Biaxial strain in the (001) plane as a control on the volume per atom of CuO (P4_2/mmc)

Using MACE-MPA-0 in MACE, we look for the biaxial strain in the (001) plane that brings the volume per atom of CuO (P4_2/mmc) to 11.19 Å³, within 0.02 Å³. Runs are available at -2.25, -1.5, -0.75 and 0 % and at no other setting, so the answer must be one of these.

Our first setting is -1.5 %. It gives 10.97 Å³. So far the result is too low. We know that stretching a crystal usually gives it more volume. This points us to 0 %, and the run there gives 11.19 Å³. The result matches 11.19 Å³ within the tolerance, which ends the search.